### A screen of crystals of two elements by band gap

To find which of 14 crystals of two elements reached a band gap of 9.7 eV, within 0.2 eV, candidates were calculated singly with G0W0@PBE in VASP. All crystal structures had been relaxed beforehand using LDA. For each candidate, the mean atomic mass was known beforehand:

```
candidate    structure  mean atomic mass (u)
BaO          rock salt                 76.66
BaTe         rock salt                132.47
SiGe              P3m1                 50.36
ZrO2            P2_1/c                 41.07
CdTe          wurtzite                120.00
CaSe         rock salt                 59.52
ZnS        zinc blende                 48.72
GeO2          I4_1/amd                 34.88
SrO        zinc blende                 51.81
CO2           P4_12_12                 14.67
MgO          rock salt                 20.15
GeO2            P3_221                 34.88
HfO2            rutile                 70.16
GeF2          fluorite                 36.88
```

For crystals of two elements, earlier results suggested that a higher mean atomic mass usually meant a smaller band gap, so the search followed that lead.

1. The search began with GeF2, which gave 5.4 eV.
2. Too low, and the search moved to a lower mean atomic mass, choosing CO2 (14.67 u), which gave 9.8 eV.

That was close enough to 9.7 eV, so this crystal was the one the search had been looking for. It took two runs.